Pressure required for a given volume per atom in PbTiO3 (cubic perovskite)

Calculations (PBEsol, ABINIT) are used to find at which pressure the volume per atom of PbTiO3 (cubic perovskite) equals 12.01 Å³, to within 0.03 Å³. The available settings are limited to 0, 2.5, 5 and 10 GPa.

A first run at 5 GPa gives 11.74 Å³.

Because pressure lowers the volume per atom, and the value obtained so far is too low, the search was moved to 2.5 GPa. This run gave 11.88 Å³.

The linear estimate is about 0.2 GPa. Nearest setting: 0 GPa. Result: 12.03 Å³.

The value is within the tolerance, and the search was stopped here, after three runs.